# SrSnS3 (Amm2): setting the volume per atom by pressure

We look for the pressure that gives SrSnS3 (Amm2) a volume per atom of 25.44 Å³, to within 0.10 Å³. Each run is a PBE calculation in CP2K 2026.2. Each run must use one of the listed settings. These are 0, 1.5, 3 and 4.5 GPa.

We start at 0 GPa. The result is 26.15 Å³.
Here the result is too high. It is known that pressure lowers the volume per atom. Following this, we try 1.5 GPa. It yields 25.38 Å³.
The result matches 25.44 Å³ within the tolerance. We stop here.